Finding a crystal with a set substitution energy among silver-doped crystals

Using r2SCAN in VASP 6.6.1, I calculate the substitution energy of one candidate at a time, looking among 15 silver-doped crystals for a value of 4.808 eV within 0.200 eV.

Known distances to the site's neighbours from earlier calculations, one per candidate:

| candidate | crystal structure | defect | mean distance to neighbours (Å) |
|---|---|---|---|
| Sc4C3 | I-43d | Ag-doped, cell of 28 atoms | 2.277 |
| MgHfB4 | Pmmm | Ag-doped, cell of 24 atoms | 2.558 |
| Li2ZnPd4Sn | R-3m | Ag-doped, cell of 32 atoms | 2.742 |
| WO3 | P6/mmm | Ag-doped, cell of 24 atoms | 1.994 |
| Cu3Ge | P6_3/mmc | Ag-doped, cell of 24 atoms | 2.679 |
| CdSnP2 | I-42d | Ag-doped, cell of 32 atoms | 2.492 |
| AuPt3 | Cmmm | Ag-doped, cell of 32 atoms | 2.810 |
| Cd4Te2SeS | R3m | Ag-doped, cell of 32 atoms | 2.677 |
| Fe | bcc | Ag-doped, cell of 32 atoms | 2.576 |
| Mg2Zn3O5 | R3m | Ag-doped, cell of 30 atoms | 2.211 |
| MnAl2O4 | spinel | Ag-doped, cell of 56 atoms | 2.142 |
| Al2Cu | I4/mcm | Ag-doped, cell of 24 atoms | 2.618 |
| Cu2HgBr4 | I-42m | Ag-doped, cell of 35 atoms | 2.676 |
| K2NaAlF6 | Fm-3m | Ag-doped, cell of 40 atoms | 2.305 |
| Li5Tl2 | R-3m | Ag-doped, cell of 28 atoms | 3.039 |

For silver-doped crystals, earlier results show distance to the site's neighbours and substitution energy mostly moving in opposite directions: a larger distance to the site's neighbours usually means a lower substitution energy. I pick candidates accordingly.

1. The search begins with Ag-doped Cu3Ge, with a substitution energy of 0.620 eV.
2. That is too low, so I turn to a crystal with a smaller distance to the site's neighbours: Ag-doped K2NaAlF6, at 2.305 Å. It gives 4.489 eV.
3. Fitting a straight line to the last two results gives a distance to the site's neighbours of about 2.274 Å. The nearest candidate left is Ag-doped Sc4C3, at 2.277 Å, which gives 4.190 eV.
4. For Ag-doped Sc4C3, the value went the wrong way, which shows that the distance to the site's neighbours is only part of the picture. Since the value falls short, I move to a smaller distance to the site's neighbours and choose Ag-doped Mg2Zn3O5 (2.211 Å). The result is 4.141 eV.
5. The run for Ag-doped Mg2Zn3O5 goes against the tendency. Other factors besides the distance to the site's neighbours matter. Since the value falls short, I move to a smaller distance to the site's neighbours and choose Ag-doped MnAl2O4 (2.142 Å). The result is 4.734 eV.

This crystal fits the requirement. Search complete.